# Matching a required maximum zone-centre phonon frequency without LO shift within crystals of space group P6/mmm

Target: maximum zone-centre phonon frequency without LO shift of 824.15 cm⁻¹ (tolerance 30.00 cm⁻¹). Candidates: 11 crystals of space group P6/mmm. Method: MACE-MPA-0, MACE 0.3.16, one candidate per run.

The mean nearest-neighbour distance of each candidate is known from earlier calculations:

| candidate | mean nearest-neighbour distance (Å) |
|---|---|
| Cs2Mg3SeN2 | 2.571 |
| MgGa6Ir6 | 2.583 |
| FeCoSn2 | 2.624 |
| ZrCo6Si6 | 2.373 |
| WB2 | 1.968 |
| ErP2 | 2.591 |
| In2Ni3Sb | 2.639 |
| MgGa6Fe6 | 2.544 |
| YIr5 | 2.718 |
| LaIr5 | 2.743 |
| ThCu2 | 2.725 |

In earlier results for crystals of space group P6/mmm, mean nearest-neighbour distance and maximum zone-centre phonon frequency without LO shift mostly move in opposite directions: a larger mean nearest-neighbour distance means a lower maximum zone-centre phonon frequency without LO shift. This informs which candidate is tried.

1. Candidate 1: ZrCo6Si6, result 418.29 cm⁻¹.
2. Too low. Next candidate with a smaller mean nearest-neighbour distance: WB2 (1.968 Å), result 822.45 cm⁻¹.

The crystal sought has been found, after two runs.